## Which of the crystals that contain scandium reaches a given volume per atom

Among 13 crystals that contain scandium, we look for one with a volume per atom of 24.78 Å³ within 0.50 Å³, calculating the volume per atom with PBEsol in GPAW 26.7.0 for one candidate at a time. The mean atomic mass of each candidate is already known and appears in the following table.

| candidate | structure | mean atomic mass (u) |
|---|---|---|
| La2ScRuO6 | P4/mmm | 52 |
| Sc2O3 | R3m | 28 |
| ScS | rock salt | 39 |
| YScN2 | C2/m | 40 |
| Sc2TaVAl2As2 | Pm | 66 |
| BaScGa8 | C2/m | 74 |
| Sc3Al2InN6 | Cm | 32 |
| ScAlAsP | Pmm2 | 44 |
| Sc3TlC | Pm-3m | 70 |
| ScNO4 | I-4 | 20 |
| LiScSeS | P-6m2 | 41 |
| Sc2Ge3Te3Se3 | C2/m | 84 |
| Sc3InN | Pm-3m | 53 |

The choice follows a trend from earlier results for crystals that contain scandium: where the mean atomic mass is higher, the volume per atom is mostly larger as well.

The first candidate is BaScGa8, and its volume per atom comes out as 20.07 Å³. Since the result is too low, the next candidate has a higher mean atomic mass. We choose Sc2Ge3Te3Se3 (84 u) and obtain 24.50 Å³. The value lies within the tolerance, so this is the crystal in question and no further candidates need checking.